# Locating a target mean nearest-neighbour distance for TaW3S8 (Pmm2) by scanning the biaxial strain in the (010) plane

Using VASP at the r2SCAN+D3(BJ) level, we search for the biaxial strain in the (010) plane that brings the mean nearest-neighbour distance of TaW3S8 (Pmm2) to 2.4273 Å within 0.0010 Å. Runs are available at -1, 0, +1 and +2 % and at no intermediate values.

Initially, at 0 %, the value is 2.4129 Å. At this stage the result is too low. It is known that stretching a crystal usually moves its atoms apart. The search therefore moves to +2 %, which yields 2.4267 Å. This value is within the tolerance, and the search stops here after two runs.